Among 9 crystals that contain magnesium, the one sought has a mean nearest-neighbour distance of 2.19 Å, allowing 0.03 Å. Its mean nearest-neighbour distance is obtained candidate by candidate with PET-MAD-S 1.6 in UPET.

Known values of mean atomic mass for all candidates are listed below.

\begin{tabular}{lr}
\hline
candidate & mean atomic mass (u) \\
\hline
Mg3Te2Se (C2/m) & 67.85 \\
Mg4Se3S (P3m1) & 45.77 \\
MgHgTe2 (R-3m) & 120.02 \\
LiMgSn (half-Heusler) & 49.98 \\
MgHg3S4 (Amm2) & 94.29 \\
MgCdTeS (R3m) & 74.09 \\
MgSnBi2 (R3m) & 140.24 \\
RbMgF3 (cubic perovskite) & 33.35 \\
RbNaMg2F6 (P4/mmm) & 27.11 \\
\hline
\end{tabular}

For crystals that contain magnesium, earlier results show that the mean nearest-neighbour distance is mostly larger where the mean atomic mass is higher. This rule guides which candidate comes next.

1. Starting with MgCdTeS gives 2.60 Å.
2. Too high a value calls for a lower mean atomic mass. The candidate RbNaMg2F6, with 27.11 u, is calculated next and gives 2.13 Å.
3. Linear estimate: a mean atomic mass near 33.11 u. The closest remaining candidate is RbMgF3, at 33.35 u, with a result of 2.20 Å.

Here the crystal that was looked for is found, and no further candidates are needed.